Finding the right share of Sr replaced by Ca for a target mean nearest-neighbour distance of Sr2HgSn (I4/mmm)

At what share of Sr replaced by Ca is the mean nearest-neighbour distance of Sr2HgSn (I4/mmm) equal to 3.4275 Å, within 0.0080 Å? We settle this with PBE calculations in VASP 6.6.1. Only the settings 0, 25, 50, 75 and 100 % can actually be computed here.

A first run at 0 % comes out at 3.5101 Å.

We started at the edge of the range and landed too high. From here the search can only go one way, so we try 50 %. This gives 3.4251 Å.

That is within the tolerance, so the search ends here after two runs.